The pressure at which the density of BaZr2PbO6 (P4/mmm) reaches 7.195 g/cm³, within 0.020 g/cm³, is sought here by calculations with SevenNet-0+D3(BJ) in SevenNet. The settings considered here are restricted to 0, 3, 6 and 9 GPa.

The search is begun at 0 GPa, where 6.938 g/cm³ is found.
It is known that pressure raises the density. With the current value too low, the calculation was therefore repeated at 3 GPa, which yielded 7.064 g/cm³.
From a straight line through the two most recent results, the target is expected at about 6.1 GPa. The run is made at 6 GPa, the nearest available setting, and gives 7.184 g/cm³.
With this value, the target of 7.195 g/cm³ is met within the tolerance, so the search was ended after three runs.